Here we search 12 crystals that contain arsenic for a Young's modulus of 63.3 GPa within 1.0 GPa. We run PET-OMat-S+D3(BJ) calculations in UPET, one candidate after the other. Earlier calculations provide the formation energy for all candidates, listed here.

\begin{tabular}{lrr}
\hline
candidate & structure & formation energy (eV/atom) \\
\hline
Al4Ga2Sb4AsP & P3m1 & -0.155 \\
Sr3AsCl3 & Pm-3m & -2.233 \\
In4SbAs2P & Aem2 & -0.120 \\
AlInSbAs & Pm & -0.127 \\
Al2In4SbAs5 & Cm & -0.172 \\
In3SbAs2 & Cm & -0.109 \\
Ga2CdGeAs4 & I-42m & -0.143 \\
Ga3SbAsP & Imm2 & -0.215 \\
AlB5As3N3 & C2 & -0.159 \\
Al2AsP & Pmn2\_1 & -0.491 \\
Al4In8SbAsP10 & Cm & -0.266 \\
As3PSe6 & Pm & -0.090 \\
\hline
\end{tabular}

For crystals that contain arsenic, earlier results give a useful rule: the formation energy and the Young's modulus mostly move in opposite directions, so a higher formation energy points to a lower Young's modulus. We let this guide the search. For In3SbAs2, our first candidate, the calculation gives 57.4 GPa. To bring the result up, we pick a crystal with a lower formation energy, namely Al4In8SbAsP10 at -0.266 eV/atom. The calculation gives 85.5 GPa. Fitting a straight line through the last two points, we aim for a formation energy of about -0.142 eV/atom. That leads us to Ga2CdGeAs4 (-0.143 eV/atom), which gives 77.2 GPa. Too high. We therefore choose In4SbAs2P, with a higher formation energy of -0.120 eV/atom, and obtain 63.1 GPa. That is within the tolerance, so this crystal is the one we wanted.